## Search among crystals with the zinc-blende structure for a crystal with a given minimum direct gap

Among 9 crystals with the zinc-blende structure, we look for one with a minimum direct gap of 1.9 eV within 0.1 eV, calculating candidates one at a time with PBEsol in PySCF 2.15.1. The structures had been relaxed with r2SCAN before these calculations.

The mean atomic mass of each candidate is already known:

```
candidate  mean atomic mass (u)
RuSi                       64.6
AlSb                       74.4
CdS                        72.2
ZnS                        48.7
SiGe                       50.4
GeC                        42.3
SiSn                       73.4
AlP                        29.0
InP                        72.9
```

Since earlier results for crystals with the zinc-blende structure show that a higher mean atomic mass mostly goes with a smaller minimum direct gap, the choice follows this trend. The first candidate, SiSn, gives 0.8 eV. This is too low, so a crystal with a lower mean atomic mass follows: RuSi (64.6 u), which gives 0.5 eV. Contrary to the rule of thumb, the result moved away from the target with RuSi. Factors other than the mean atomic mass play a role, and we go on. A lower mean atomic mass should raise the result, so ZnS (48.7 u) is calculated next, giving 2.0 eV. The search therefore ends here, with this crystal as the one sought.